## The number of layers at which MoSe2 (P6_3/mmc) attains a prescribed band gap

The band gap of MoSe2 (P6_3/mmc) is to be brought to 1.520 eV, within 0.030 eV, by choosing the number of layers. Calculations use HSE06@PBE in GPAW. The crystal structures had been relaxed beforehand with a different method, r2SCAN+rVV10. Only the settings 1, 2, 3 and 5 layers are available for calculation.

The search starts at 2 layers, which gives 1.736 eV. The value is too high. The direction is not yet known, so a further run is made at 1 layer. It yields 1.939 eV. The last step was in the wrong direction. Going the other way, the run at 3 layers gives 1.526 eV. This result matches the target of 1.520 eV within the tolerance. The search ends here, after three runs.